Finding the pressure that gives CdAuSb (P4/nmm) its wanted mean nearest-neighbour distance

Calculations with LDA in the unnamed plane-wave code tell us at which pressure the mean nearest-neighbour distance of CdAuSb (P4/nmm) equals 2.7801 Å within 0.0010 Å. Only the settings 0, 1, 2, 3 and 4 GPa are available for a run, and the search stays within them.

The search begins at 0 GPa, which gives 2.7905 Å.
At this point the value is too high. The next run uses 1 GPa, because pressure usually brings the atoms closer together, and it gives 2.7832 Å.
We continue in the same direction to 2 GPa, since the last step did not go far enough. The result is 2.7757 Å.
Neither 1 GPa nor 2 GPa reaches the target within the tolerance, although their results lie on either side of 2.7801 Å, and no setting exists between them. The search therefore reports 1 GPa, the closer of the two, with 2.7832 Å. Connecting the two results by a straight line gives about 1.4 GPa for the target.